**Selecting among crystals that contain aluminium by their effective electron mass**

This page records a search among 13 crystals that contain aluminium for an effective electron mass of 0.06 mₑ (tolerance 0.01 mₑ). Each candidate was calculated individually with PBE as implemented in GPAW. The geometries were taken from an earlier relaxation performed with PBEsol. Values of the band gap from earlier calculations are available for all candidates and are shown in the table.

| candidate | band gap (eV) |
|---|---|
| Al2Ga4SbAs4P (C2) | 0.7 |
| Al2GaIn2As2P3 (Pm) | 0.7 |
| AlGaInAs3 (Imm2) | 0.6 |
| LiAl4Ag3O8 (C2) | 1.3 |
| Lu2AlGaO6 (R3) | 4.5 |
| SrLiAl3P4 (P-43m) | 1.4 |
| LuAlO3 (P-3m1) | 3.2 |
| Al2Ga3N5 (Imm2) | 2.7 |
| LiAlSn2O6 (R3) | 2.6 |
| Al7BN8 (P3m1) | 4.1 |
| AlIn2AsP2 (Imm2) | 1.1 |
| MgAl4CdO8 (F-43m) | 3.6 |
| AlBSbP (P3m1) | 0.7 |

The selection is guided by earlier results for crystals that contain aluminium: in these, a larger band gap mostly goes with a larger effective electron mass.

A first calculation on AlGaInAs3 yields 0.04 mₑ. The value lies below the target. Al2Ga4SbAs4P, whose band gap is larger at 0.7 eV, is therefore calculated next and gives 0.07 mₑ. This is the crystal that was looked for, and the search concludes after two runs.